The question here is which biaxial strain in the (0001) plane brings the volume per atom of NaCrSe2 (R-3m) to 22.13 Å³ within 0.04 Å³, and we address it with PW91 in SIESTA. Because the runs could be performed only at 0, +1, +2 and +3 %, the search for the wanted value is restricted to these settings.

A first calculation at 0 % gives 21.34 Å³. The value so far was too low. Because stretching a crystal usually gives it more volume, the next run used +1 %, which gave 21.60 Å³. The straight line through the two latest points crosses the target at about +3.0 %, and the nearest available setting, +3 %, yields 22.13 Å³. At +3 %, the value of 22.13 Å³ satisfies the target of 22.13 Å³, which completes the search in three runs.